This section searches 9 crystals that contain molybdenum for a mean nearest-neighbour distance of 2.1388 Å, within 0.0200 Å. Calculations are done individually with the unnamed code, using r2SCAN. The table below gives the mean atomic mass for each candidate.

\begin{tabular}{lr}
\hline
candidate & mean atomic mass (u) \\
\hline
Nb2Co3Mo (R-3m) & 76.43 \\
HfNbMoC (P-6m2) & 94.84 \\
ZrTiMo2N4 (P3m1) & 48.38 \\
ZnMoN2 (P3m1) & 47.34 \\
Hf2NbMoN4 (I-4m2) & 75.23 \\
ZrTaMo2Si4 (Pmm2) & 72.05 \\
CrMoCN (P-6m2) & 43.49 \\
CuMo3 (Cu3Au type) & 87.85 \\
Mo2SiGe3 (Amm2) & 72.98 \\
\hline
\end{tabular}

For crystals that contain molybdenum, earlier results indicate that a higher mean atomic mass mostly goes with a larger mean nearest-neighbour distance. The next candidate is chosen on this basis. The first candidate is ZnMoN2. Its mean nearest-neighbour distance comes out as 2.0828 Å. The result falls short of the target. The next candidate has a higher mean atomic mass: ZrTiMo2N4 (48.38 u), which gives 2.1528 Å. This meets the target of 2.1388 Å, so the search ends with this crystal after two runs.